Finding the share of Se replaced by S that gives SbSeI (Pnma) a chosen lattice parameter a

At which share of Se replaced by S does the lattice parameter a of SbSeI (Pnma) reach 8.81 Å, within 0.01 Å? Calculations with PBE+D3 in SIESTA answer this. We are restricted to the settings 0, 25, 50, 75 and 100 %, since these are the only ones for which calculations can be run.

The first run, at 50 %, gives 8.76 Å.

The value is too low. Since one run alone does not show which way to go, we make a second at 25 %, which gives 8.81 Å. That is within the tolerance. The answer is 25 %, with a value of 8.81 Å, found after two runs.